Looking through crystals that contain lead for the maximum zone-centre phonon frequency without LO shift we are after

Among 11 crystals that contain lead, which one has a maximum zone-centre phonon frequency without LO shift close to 229.32 cm⁻¹? We accept anything within 30.00 cm⁻¹. Each run is a PBEsol calculation in VASP 6.6.1.

The table below lists the volume per atom for each candidate. These values come from earlier calculations.

| candidate | volume per atom (Å³) |
|---|---|
| Sn4PbTe4Se (I4/mmm) | 30.5 |
| Li2CuPb (F-43m) | 16.0 |
| Pb3SeO2 (I4/mmm) | 21.6 |
| Li2Ta2PbO7 (I4/mmm) | 11.9 |
| PbBrCl (Cmmm) | 35.0 |
| BaPbBr6 (R-3m) | 34.2 |
| MgPbTeSe (P3m1) | 34.3 |
| PbSnS2 (P4/mmm) | 24.8 |
| HfAl2PbO6 (P4/mmm) | 10.1 |
| Pb2TeSe (P-4m2) | 42.6 |
| Pb2SeS (P-4m2) | 36.9 |

Earlier results for crystals that contain lead show a trend. Those with a larger volume per atom mostly have a lower maximum zone-centre phonon frequency without LO shift. We use this to guide the choice.

The first candidate is MgPbTeSe. Its maximum zone-centre phonon frequency without LO shift comes out at 275.16 cm⁻¹.

The result is too high, so the next volume per atom should be larger. Pb2SeS has 36.9 Å³. It gives 196.67 cm⁻¹.

A linear estimate from the last two points says the volume per atom should be about 35.8 Å³. The closest remaining candidate is PbBrCl, with 35.0 Å³. Its result is 218.42 cm⁻¹.

That is close enough to the target. This crystal is the one, and it took three runs to find.